Which share of Al replaced by Ga brings the lattice parameter c of AlCdSbTe (R3m) to 7.857 Å, within 0.002 Å? The answer is sought with HSE06 in the unnamed code. Calculations are available only at the following settings: 0, 33.3, 66.7 and 100 %.

At 66.7 %, the result is 7.871 Å. Since the result is too high and one run cannot tell the direction, a second run follows at 100 %. It gives 7.879 Å. The linear estimate from the last two runs is about 8 %. We take 0 %, the nearest setting available, and obtain 7.854 Å. With the target between the values at 0 % and 66.7 %, the setting 33.3 % is tried. It yields 7.863 Å. Between the neighbouring settings 0 % and 33.3 % the result passes the target value of 7.857 Å, but neither lies within the tolerance. The best available setting is 0 %, which gives 7.854 Å. Interpolating linearly puts the target at about 11 %.